We look for the biaxial strain in the (001) plane that brings the in-plane stress of ZnGeN2 (Pna2_1) to -9.1 GPa, within 0.9 GPa, using PBE calculations in VASP 6.6.1. Only the settings -2.4, -1.2, +1.2 and +2.4 % are available for runs.

A first run at +1.2 % yields 4.2 GPa. -1.2 % is chosen next, because the value is too high and more stretching needs more tensile stress. It gives -4.6 GPa. A linear estimate from the last two runs gives about -2.4 %. The next run uses the nearest setting, -2.4 %, and gives -9.7 GPa. This matches the target of -9.1 GPa within the tolerance, so the search ends after three runs.